Among 14 crystals that contain oxygen, we look for one whose bulk modulus equals 80.2 GPa, within 5.0 GPa, calculating one candidate after another with SevenNet-l3i5 in SevenNet 0.13.0.

The following table lists the volume per atom for each candidate, taken from earlier calculations.

```
candidate	structure	volume per atom (Å³)
Si6GeSnO16	Immm	8.7
Hf2TiNbO8	P2/m	12.1
ZnCdCuO3	P3m1	13.6
TiNbO4	Imm2	18.6
Sr6GaBiO2	P4/mmm	28.0
NbAlO4	P2/c	10.4
Mg4HfSnO8	P2/m	11.6
LaLuNb2O8	C2	13.2
MgZn4O5	R-3m	10.1
MgCuO2	Cm	11.9
ZrHfGe2O8	Pm	11.8
Ca3Hf4SnO12	Im-3	13.3
ScInSiGeO7	C2	12.6
NbCuO3	R-3c	11.4
```

The choice follows a trend in earlier results for crystals that contain oxygen: where the volume per atom is larger, the bulk modulus is mostly lower.

For the first candidate, Mg4HfSnO8, the calculation yields a bulk modulus of 130.7 GPa. The result lies above the target. We move to a larger volume per atom and take ZnCdCuO3 (13.6 Å³), which yields 113.3 GPa. Joining the last two results by a straight line gives a volume per atom of roughly 17.4 Å³. We take TiNbO4 (18.6 Å³), the nearest candidate left, and obtain 102.6 GPa. To bring the result down toward the target, we choose a larger volume per atom: Sr6GaBiO2 with 28.0 Å³, giving 28.6 GPa. After four runs, the search stops without a crystal that meets the target of 80.2 GPa. The trend in the results and the guiding rule point to volume per atom between 18.6 Å³ and 28.0 Å³. No remaining candidate lies in that interval. TiNbO4 comes closest, with 102.6 GPa.